For ZnTe (zinc blende), we look for the strain along [111] under uniaxial stress that brings the band gap to 1.747 eV, allowing a tolerance of 0.006 eV. Each run is an r2SCAN calculation in the unnamed plane-wave code. Keep in mind that runs are possible at 0, +0.5, +1 and +1.5 % and at no other settings.

A first run at +1.5 % gives a value of 1.701 eV. Since the first run sat at an extreme setting and gave too low a value, only one direction is left to search. The next run used +0.5 %. It gave 1.761 eV. Since the target falls between the values at +0.5 % and +1.5 %, the next run is at +1 %, between these two settings. We obtain 1.731 eV. No available setting meets the target of 1.747 eV. It lies between the results for the neighbouring settings +0.5 % and +1 %, yet both miss it by more than the tolerance. The best we can offer is +0.5 %, which gives 1.761 eV, and a linear interpolation puts the target at roughly +0.73 %.

To close, the runs are set out below in the sequence in which they were done.

| strain (%) | band gap (eV) |
|---|---|
| 1.5 | 1.701 |
| 0.5 | 1.761 |
| 1 | 1.731 |